The target is a longitudinal speed of sound of 4.041 km/s, with a tolerance of 0.200 km/s. There are 15 crystals of space group Pm to choose from. We calculate them one at a time, with PET-OMAD-S in UPET.

For each candidate, the mean nearest-neighbour distance has been calculated before. These values are collected below.

| candidate | mean nearest-neighbour distance (Å) |
|---|---|
| Si2Ge3SnN8 | 1.80 |
| Al3GaInB3N8 | 1.71 |
| Mg3CdTe4 | 2.79 |
| La3Lu4ScS12 | 2.64 |
| Ge6Sn2TeSe7 | 2.69 |
| Al2Ga5In3Sb10 | 2.67 |
| NaLaAl2As2 | 2.68 |
| Si5Ge6Sn | 2.41 |
| AlGa3As2P2 | 2.38 |
| NbZn2BiN4 | 2.00 |
| Mg3Cd5Hg2Se8S2 | 2.57 |
| HfSi3GeSnN8 | 1.79 |
| GaIn3SbN3 | 2.16 |
| Sc2Al3Ga3N8 | 1.93 |
| HfTi3Si3Ge | 2.51 |

Earlier results for crystals of space group Pm show a trend. Those with a larger mean nearest-neighbour distance mostly have a lower longitudinal speed of sound. We use this to guide our choice.

Our first choice is Si5Ge6Sn. For it we obtain 5.319 km/s.

This result is too high. So we pick a crystal with a larger mean nearest-neighbour distance. We choose NaLaAl2As2, whose mean nearest-neighbour distance is 2.68 Å. It gives 4.035 km/s.

This crystal is the one we wanted. The search ends after two runs.